We look for the biaxial strain in the (001) plane that brings the volume per atom of SiO2 (I-42d) to 15.790 Å³, with a tolerance of 0.070 Å³. The calculations use r2SCAN as implemented in VASP. The calculations are limited to a fixed set of settings, namely -3, -1.5, 0, +1.5 and +3 %.

The search begins at 0 %, with a result of 15.034 Å³.
So far the value is too low. Since stretching a crystal usually gives it more volume, the next run moves to the side that this points to, with +1.5 %, and gives 15.423 Å³.
A straight line through the last two runs reaches the target at about +2.9 %. The nearest available setting is +3 %, which gives 15.803 Å³.
The result falls within the tolerance, which completes the search in three runs.